The aim is to find the shear strain between [010] and [001] at which the band gap of Si3Ge3N8 (C2) reaches 3.19 eV, within 0.01 eV. Calculations with PBE in CP2K are used to answer this. Structural relaxation was done separately, with LDA, before the properties were calculated. Calculations are available only at the settings 0, +1.5, +3 and +4.5 %.

The initial run is made at 0 % and gives 3.24 eV. First run: extreme setting, value too high. Only the settings on one side remain, so +1.5 % comes next. Result: 3.19 eV. The run at +1.5 % gives 3.19 eV, which is close enough to 3.19 eV. The search ends after two runs.